Which biaxial strain in the (100) plane gives AlGaInBiSb4 (Aem2) a mean nearest-neighbour distance of 2.7457 Å within 0.0010 Å? Runs with r2SCAN in VASP answer this. The available settings are limited to -3, -2, -1 and 0 %.

At -3 % the value is 2.7285 Å. The value so far is too low. Since stretching a crystal usually moves its atoms apart, the next setting is -1 %, which gives 2.7458 Å. That matches 2.7457 Å within tolerance, and the search stops here, after two runs. The setting for exactly 2.7457 Å, interpolated between runs, is about -1.01 %.